The goal is a band gap of 0.80 eV, within 0.04 eV. The candidates are 10 crystals that contain gallium. We calculate them one after the other with PBEsol, using VASP. For each candidate, the formation energy is known from earlier work. Here are the values.

```
candidate,formation energy (eV/atom)
ZnAlGaSe4 (I-4),-0.704
GaIn3Sb4 (Pmm2),-0.075
YAlGa2N4 (R3m),-0.766
MgTi2Ga (I-4m2),-0.096
AlGaAsP (Fmm2),-0.422
Ga3Pb5 (Pmmm),0.068
Y5Ga2N7 (R3m),-1.162
AlGa2Cd3As3Se3 (Cm),-0.430
GaB2Sb3 (P3m1),0.353
GaFe3 (Cu3Au type),-0.140
```

This rule holds for crystals that contain gallium in earlier results: if the formation energy is higher, the band gap is mostly smaller. It guides the search.

For GaIn3Sb4, the first candidate, the band gap is 0.00 eV.

This is too low. So we pick a crystal with a lower formation energy: YAlGa2N4, with -0.766 eV/atom. It gives 0.80 eV.

This value is close enough to 0.80 eV. We have found our crystal.